# Finding the pressure that gives Nb3WO8 (Immm) a wanted lattice parameter a

The task is to find the pressure at which the lattice parameter a of Nb3WO8 (Immm) reaches 5.5442 Å, within 0.0080 Å. We answer it with PET-MAD-S 1.6 calculations in UPET 0.3.1. Here the available settings are 0, 5, 10 and 20 GPa, and results exist for no others.

We begin at 0 GPa and obtain 5.7034 Å. The result up to now is too high. It is known that pressure usually shortens the lattice parameters, so the setting should be changed in that sense, and we therefore try 10 GPa, obtaining 5.6147 Å. The linear estimate from the last two runs is about 17.9 GPa, so the next run is at the nearest available setting, 20 GPa. It gives 5.5393 Å. That is close enough to the target, and the search is complete after three runs.